The question addressed is which share of Ag replaced by Pd gives Ag (fcc) a maximum zone-centre vibration frequency of 222.8 cm⁻¹ to within 1.0 cm⁻¹. The answer comes from a series of PBEsol calculations in VASP 6.6.1. Runs are possible only at the following settings: 0, 25, 50, 75 and 100 %.

At 50 %, the starting point, the result is 205.1 cm⁻¹. As the result is too low and the direction of change is not yet known, the workflow tries 0 % next and obtains 175.1 cm⁻¹. Drawing a straight line through the two most recent results puts the target near 80 %, so the next run uses the closest available setting, 75 %, and obtains 219.9 cm⁻¹. The direction of the last step was right but its size was too small, so 100 % is tried next and gives 226.6 cm⁻¹. The search ends without a setting that satisfies the tolerance. Its best result comes from 75 %, at 219.9 cm⁻¹. Since the target of 222.8 cm⁻¹ falls between the values for the adjacent settings 75 % and 100 %, a linear estimate between them puts the matching setting near 86 %.

Each run mentioned above appears in the table below, listed in the order of execution.

| share replaced (%) | max. vibration at Γ (cm⁻¹) |
|---|---|
| 50 | 205.1 |
| 0 | 175.1 |
| 75 | 219.9 |
| 100 | 226.6 |